## Identifying, among films with (010) faces, a crystal with a specified ionisation energy

Among 11 films with (010) faces, a crystal is sought with an ionisation energy of 6.271 eV, within a tolerance of 0.100 eV. The ionisation energy of each candidate is calculated in turn with PBEsol, using GPAW. These calculations start from structures that had already been relaxed with PBE.

The candidates, together with their band gaps from earlier calculations, are listed below.

```
candidate       crystal structure                   film  band gap (eV)
Ga2InN3(010)                 Imm2                 20.0 Å            0.7
AlAuC2N4(010)                C2/m                  4.8 Å            2.5
YScInN3(010)                    –  7 Å, Y at the surface            1.1
TiSnO4(010)                  Cmmm                 10.1 Å            1.3
SiGeO4(010)                P2_1/c                  8.7 Å            2.6
Si4GeC(010)                    Cm                  3.6 Å            0.8
Zn3Te2S(010)                   Cm                 18.9 Å            1.1
MgTi2O5(010)                 Cmcm                  9.8 Å            2.5
AlGaInAs3(010)               Imm2                  8.3 Å            1.0
AlGa2InP4(010)                 Cm                  9.9 Å            1.5
MgV2O6(010)                  C2/m                  5.2 Å            2.4
```

The choice is guided by a trend in earlier results for films with (010) faces: those with a larger band gap mostly show a higher ionisation energy.

1. Zn3Te2S(010) is calculated first and gives 5.162 eV.
2. This result is too low, so a crystal with a larger band gap is taken next: AlGa2InP4(010), with a band gap of 1.5 eV. It gives 5.480 eV.
3. Being too low, this value points to a crystal with a larger band gap. MgV2O6(010), with 2.4 eV, is calculated next and gives 7.646 eV.

The search concluded without a result after three runs. Taken together with the guiding criterion, the computed values indicate a band gap between 1.5 eV and 2.4 eV for the sought crystal, but no untried candidate lies within that range. Of the crystals studied, AlGa2InP4(010) came nearest, with 5.480 eV.